Which of these 10 crystals of space group R-3m reaches an effective electron mass of 0.851 mₑ, to within 0.020 mₑ? To find out, we run r2SCAN calculations in VASP 6.6.1, one crystal after another.

Earlier calculations give the band gap of all candidates, collected in the following table.

| candidate | band gap (eV) |
|---|---|
| Sc3Zn2InO8 | 3.5 |
| MgHgS2 | 1.9 |
| CsICl2 | 2.6 |
| LiHF2 | 9.2 |
| TiSn3S8 | 0.9 |
| YSc2GaN4 | 0.9 |
| ScAuO2 | 2.2 |
| Y6ScInN8 | 0.8 |
| Ba2MgB2O6 | 5.6 |
| K4CdSb2 | 1.2 |

For crystals of space group R-3m, earlier calculations suggest that band gap and effective electron mass tend to rise together. The choice of the next candidate follows this trend.

1. First up is K4CdSb2. The calculation gives an effective electron mass of 0.247 mₑ.
2. Since we fell short, the next choice is Ba2MgB2O6, with a larger band gap of 5.6 eV. Its result is 0.853 mₑ.

This is the crystal we were looking for, and the search ends here.